Which of 8 crystals with the wurtzite structure has a minimum direct gap of 4.8 eV, within 0.1 eV? To answer this, the minimum direct gap was calculated for one candidate at a time with r2SCAN+rVV10 in VASP 6.6.1. The geometries used here come from an earlier relaxation with PBEsol.

Already available for all candidates is the mean atomic mass, as listed here.

```json
[
  {"candidate": "GaP", "mean atomic mass (u)": 50},
  {"candidate": "ZnS", "mean atomic mass (u)": 49},
  {"candidate": "AlN", "mean atomic mass (u)": 20},
  {"candidate": "BP", "mean atomic mass (u)": 21},
  {"candidate": "ZnSe", "mean atomic mass (u)": 72},
  {"candidate": "SiGe", "mean atomic mass (u)": 50},
  {"candidate": "AlP", "mean atomic mass (u)": 29},
  {"candidate": "InP", "mean atomic mass (u)": 73}
]
```

Earlier results for crystals with the wurtzite structure show that those with a higher mean atomic mass mostly have a smaller minimum direct gap. This trend guided the choice of candidates. For AlP, the first candidate, the result is 2.9 eV. Since the value falls short, a candidate with a lower mean atomic mass comes next. That is AlN (20 u), which gives 4.8 eV. Hence this crystal is the one being looked for, and no further candidates need to be examined.